Using LDA in the unnamed code, we search for the isotropic strain at which the band gap of CdS (zinc blende) lies within 0.01 eV of 1.01 eV. Only the settings -3, -2.5, -2, -1.5, -1, -0.5, 0, +1, +1.5, +2.5 and +3 % are open to calculation, so the search proceeds over this list alone.

We begin at 0 % and obtain 0.95 eV. That lies too low, but with only one result we cannot yet tell which way to move. A second run at +1.5 % gives 0.85 eV.

A straight line through the last two runs reaches the target at about -0.90 %. The nearest available setting is -1 %, and it gives 1.01 eV. Since this is close enough to the target of 1.01 eV, no further runs are needed.